## Matching a target defect formation energy within point defects in crystals that contain hafnium

This section identifies a crystal among 12 point defects in crystals that contain hafnium whose defect formation energy equals 3.6 eV within 0.5 eV. Each candidate is calculated in turn with PBEsol in Quantum ESPRESSO 7.5.

For each candidate, the outward shift of the neighbours is known from earlier calculations, as the following table shows.

```json
[
  {"candidate": "ZrHfSi2O8", "crystal structure": "I-4", "defect": "Si vacancy (site 2 of 2), cell of 23 atoms", "mean outward shift of neighbours (Å)": 0.20},
  {"candidate": "HfO2", "crystal structure": "P4_2/mnm", "defect": "Hf vacancy, cell of 23 atoms", "mean outward shift of neighbours (Å)": 0.21},
  {"candidate": "Zr2HfCN2", "crystal structure": "P3m1", "defect": "Hf vacancy, cell of 23 atoms", "mean outward shift of neighbours (Å)": 0.11},
  {"candidate": "Zr2Hf2CN3", "crystal structure": "P-3m1", "defect": "Zr vacancy, cell of 31 atoms", "mean outward shift of neighbours (Å)": 0.10},
  {"candidate": "HfTiPb2O6", "crystal structure": "P4mm", "defect": "O vacancy (next to 2 Hf), cell of 29 atoms", "mean outward shift of neighbours (Å)": 0.17},
  {"candidate": "HfTa2Nb3N6", "crystal structure": "Amm2", "defect": "Nb vacancy (site 1 of 3), cell of 23 atoms", "mean outward shift of neighbours (Å)": 0.07},
  {"candidate": "Zr3Hf2CN4", "crystal structure": "R3m", "defect": "N vacancy (site 2 of 4), cell of 29 atoms", "mean outward shift of neighbours (Å)": 0.07},
  {"candidate": "ZrHfC2", "crystal structure": "R-3m", "defect": "C vacancy (next to 6 Zr), cell of 31 atoms", "mean outward shift of neighbours (Å)": 0.07},
  {"candidate": "HfSiS", "crystal structure": "P4/nmm", "defect": "S vacancy, cell of 23 atoms", "mean outward shift of neighbours (Å)": 0.01},
  {"candidate": "Hf4CN2", "crystal structure": "Cmme", "defect": "Hf vacancy (next to 4 N), cell of 27 atoms", "mean outward shift of neighbours (Å)": 0.07},
  {"candidate": "ZrHf2CN2", "crystal structure": "P3m1", "defect": "Hf vacancy (next to 3 C and 3 N), cell of 23 atoms", "mean outward shift of neighbours (Å)": 0.10},
  {"candidate": "Hf2InC", "crystal structure": "P6_3/mmc", "defect": "In vacancy, cell of 31 atoms", "mean outward shift of neighbours (Å)": 0.00}
]
```

For point defects in crystals that contain hafnium, a larger outward shift of the neighbours mostly goes with a higher defect formation energy in earlier results. We use this trend to choose the next candidate.

For the In vacancy in Hf2InC, the first candidate, the calculation gives 3.0 eV. A larger outward shift of the neighbours should raise the result, so we calculate the S vacancy in HfSiS, with 0.01 Å, and find 3.7 eV. With this result inside the tolerance, the search identifies this crystal and concludes after two runs.